The question was which of 15 crystals of four elements has a maximum zone-centre phonon frequency without LO shift of 236.20 cm⁻¹, within 20.00 cm⁻¹. The maximum zone-centre phonon frequency without LO shift had to be calculated with PET-OMat-S in UPET for one candidate at a time. For each candidate, the bulk modulus has been calculated previously and is given in the following table.

| candidate | structure | bulk modulus (GPa) |
|---|---|---|
| Sc3CoB2C2 | Imm2 | 154.42 |
| W3MoSi7Ge | Amm2 | 205.46 |
| ZrHfNbN3 | I4mm | 260.87 |
| TaSi2Ge2C | Imm2 | 103.70 |
| Hg4Te2SeS | P3m1 | 37.60 |
| Cd3Hg3SeS5 | Cm | 49.66 |
| TiIr2WO8 | Cmm2 | 231.87 |
| Al4Ga4As3P5 | Cm | 72.34 |
| MnFe2CoPt2 | P4/mmm | 180.82 |
| Ti3W3SiGe2 | P-62m | 189.94 |
| Al6CuPt3Rh2 | Cmmm | 172.57 |
| ErYGaCd | F-43m | 61.09 |
| LaNi2PbS6 | Fm-3m | 85.82 |
| HfNiRu2Si4 | Pm | 160.04 |
| W2MoSi4Ge2 | C2/m | 193.93 |

To choose the next candidate, I relied on earlier results for crystals of four elements: those with a higher bulk modulus mostly show a higher maximum zone-centre phonon frequency without LO shift. The first calculation, for ZrHfNbN3, gave 551.29 cm⁻¹. This value is too high. A lower bulk modulus was called for, so I chose Al6CuPt3Rh2, at 172.57 GPa, which gave 363.93 cm⁻¹. From a linear estimate through the last two results, a bulk modulus of about 112.37 GPa would be needed. The nearest candidate left was TaSi2Ge2C, at 103.70 GPa, giving 771.66 cm⁻¹. This went against the rule of thumb: with TaSi2Ge2C, the value moved further from the target. Evidently the bulk modulus is not the only factor, and I continued. To bring the value down, the next crystal needed a lower bulk modulus. I took Cd3Hg3SeS5, with 49.66 GPa, and the result was 269.23 cm⁻¹. On a straight line through the two latest results, the target corresponds to a bulk modulus of about 46.11 GPa. Among the remaining crystals, Hg4Te2SeS is closest at 37.60 GPa. It gave 221.18 cm⁻¹. This is the crystal sought. The search took five runs in total.